Of 13 crystals that contain chromium, we looked for one with a maximum zone-centre phonon frequency without LO shift of 378.29 cm⁻¹ to within 10.00 cm⁻¹, calculating the maximum zone-centre phonon frequency without LO shift with r2SCAN in VASP 6.6.1 for one candidate at a time.

Each candidate's mean nearest-neighbour distance, taken from earlier calculations, is given in the table.

| candidate | mean nearest-neighbour distance (Å) |
|---|---|
| CrB (Cmcm) | 1.959 |
| MnCr2S4 (spinel) | 2.397 |
| Cr2Al (I4/mmm) | 2.436 |
| CrAuO2 (R-3m) | 2.019 |
| CrSi2 (P6_222) | 2.453 |
| Cr3GaN (Pm-3m) | 2.059 |
| Cr2In (I4/mmm) | 2.523 |
| CuCrO2 (R-3m) | 1.880 |
| Cr2CdS4 (spinel) | 2.435 |
| CrAgO2 (R-3m) | 2.021 |
| CrSi2 (P6_422) | 2.453 |
| VCr (CsCl type) | 2.506 |
| Cr2Ga (I4/mmm) | 2.441 |

We relied on a trend seen earlier for crystals that contain chromium, where those with a larger mean nearest-neighbour distance mostly had a lower maximum zone-centre phonon frequency without LO shift.

The search began with CrB, at 843.86 cm⁻¹. Too high: the next choice was VCr, whose mean nearest-neighbour distance was larger at 2.506 Å. The result was 323.45 cm⁻¹. Too low: the next choice was Cr2CdS4, whose mean nearest-neighbour distance was smaller at 2.435 Å. The result was 388.20 cm⁻¹. That matched the target of 378.29 cm⁻¹, so the search stopped after three runs.